### Tuning the isotopically pure lattice thermal conductivity at 300 K of NaCoO2 (R-3m) by biaxial strain in the (0001) plane

At what biaxial strain in the (0001) plane would the isotopically pure lattice thermal conductivity at 300 K of NaCoO2 (R-3m) reach 30 W/(m K), within 1 W/(m K)? Calculations with PBEsol in VASP were used to find out. Only a fixed set of settings was available for the simulations: -2, -1, 0, +1 and +2 %.

At +1 %, the starting point, the result was 33 W/(m K).

The value was above the target, but one run gave no direction, so the next was made at 0 %, giving 35 W/(m K).

A linear estimate from the last two runs put the target near +2.5 %, so the run was made at +2 %, the closest setting available. It gave 30 W/(m K).

The value was within the tolerance of the target, which ended the search after three runs.